**Setting the band gap of AlBAs2 (I2_12_12_1) through the strain along [001] under uniaxial stress**

At which strain along [001] under uniaxial stress does the band gap of AlBAs2 (I2_12_12_1) come to 0.87 eV, within 0.02 eV? I answered this with calculations using r2SCAN in VASP. Only -3, -2, -1 and 0 % can be used as settings.

A first run at 0 % results in 1.20 eV. First run: an extreme setting, and the value is too high. There is nothing further out in that direction, so the search moves the other way. -1 % gives 1.12 eV.

The change was in the right direction but too small. Going further, to -2 %, gives 1.00 eV. A linear estimate from the last two points gives about -3.1 %, so I chose the nearest available setting, -3 %. This yields 0.88 eV. The value is within the tolerance, so the search was complete after four runs.